The question is which biaxial strain in the (100) plane brings the minimum direct gap of Na6IBrO2 (P4/mmm) to 2.43 eV, within 0.01 eV. Each run uses rSCAN in VASP. Structural relaxation used a different method, PBE. Runs can be made at -0.5, 0, +0.5 and +1 % and at no other settings.

The first run, at 0 %, gives 2.45 eV. Too high so far. With a single run the direction is unknown, so +0.5 % is tried next: 2.42 eV. The result lies within tolerance, and the search is complete after two runs.